## Searching over the pressure for a target Debye temperature in ZrGeO4 (I4_1/a)

We look for the pressure that brings the Debye temperature of ZrGeO4 (I4_1/a) to 599.10 K, with a tolerance of 1.00 K, using PET-OMAD-S calculations in UPET. Calculations can only be run at the following settings: 0, 5, 10 and 15 GPa.

We start at 0 GPa, which gives 586.72 K. At the extreme setting the value is too low. With no setting further out to try, the search has to continue on the opposite side, and 5 GPa is the next candidate. Its result is 598.81 K. As this falls within the tolerance, we stop the search, having made two runs in total.